**Memo: pressure needed to reach a target lattice parameter c for Zr2Hf2NbN5 (I4/mmm)**

This memo reports a search for the pressure at which Zr2Hf2NbN5 (I4/mmm) has a lattice parameter c of 22.298 Å, to within 0.010 Å. All runs use PET-OMAD-S in UPET. Only the following settings can be checked: 0, 2.5, 5 and 10 GPa.

A first calculation at 0 GPa returns 22.575 Å. At this stage the value is too high. Given that pressure usually shortens the lattice parameters, 2.5 GPa is the setting to try. It returns 22.504 Å.

Drawing a straight line through the last two results puts the target near 9.8 GPa. At 10 GPa, the nearest setting available, the result is 22.298 Å. That is within tolerance of the target, so the search stops here.